## Picking, from crystals of space group Pm, a crystal with a chosen minimum direct gap

Suppose a minimum direct gap of 1.18 eV is required, within 0.04 eV. Which of 9 crystals of space group Pm provides it? We calculate candidates one at a time, using GPAW with PBE+D3(BJ). Here are the candidates together with their volume per atom, taken from earlier calculations.

| candidate | volume per atom (Å³) |
|---|---|
| WMo3Se5S3 | 18.8 |
| ScNbP2I2 | 26.8 |
| Bi2Sb2Te2Se3S | 28.4 |
| PtSnSeS3 | 20.7 |
| BiSbTe2Se | 30.7 |
| GaInSe2 | 26.9 |
| MgSn5O6 | 18.0 |
| BiSb3Te2Se4 | 28.4 |
| LuNbP2I2 | 26.4 |

Earlier results for crystals of space group Pm show that those with a larger volume per atom mostly have a smaller minimum direct gap. This guides the choice of the next candidate.

To start, we take Bi2Sb2Te2Se3S, which gives 0.54 eV. Too low, then. Next is PtSnSeS3, whose volume per atom of 20.7 Å³ is smaller, and it yields 0.84 eV. To bring the value up, the next candidate has a smaller volume per atom: MgSn5O6 (18.0 Å³). It returns 1.17 eV. Since this crystal meets the target, the search is complete after three runs.